At which thickness of a film with (11-20) faces does Cd2TeSe (R3m) reach a band gap of 1.35 eV, within 0.04 eV? We settle this with PBEsol calculations done in GPAW 26.7.0. The calculations can be done at 4.5, 6.7, 8.9 and 11.1 Å and at no other settings.

Our first calculation was done at 11.1 Å. It gives 1.15 eV.
The first run already used the setting at the end of the range, and its value came out too low. Only settings on one side remain, so the next run used 6.7 Å, which gave 1.43 eV.
The target lies between the results at 6.7 Å and 11.1 Å, so the next run is at 8.9 Å, between the two. It gives 1.33 eV.
This lies close enough to the target value of 1.35 eV, so no further runs are needed.